### Tuning the in-plane stress of Ni3Si (Cu3Au type) through the biaxial strain in the (110) plane

For Ni3Si (Cu3Au type), the goal is an in-plane stress of 4.465 GPa, with a tolerance of 0.900 GPa. The setting to vary is the biaxial strain in the (110) plane, and each run is an MS2 calculation in VASP 6.6.1. The available runs cover -2, -1, +1 and +2 % and nothing in between.

At +2 %, the first calculation yields 8.989 GPa. So far the result is too high, and more stretching needs more tensile stress. That points the search toward +1 %, where the value becomes 4.627 GPa. This result falls inside the tolerance, and the search stops here.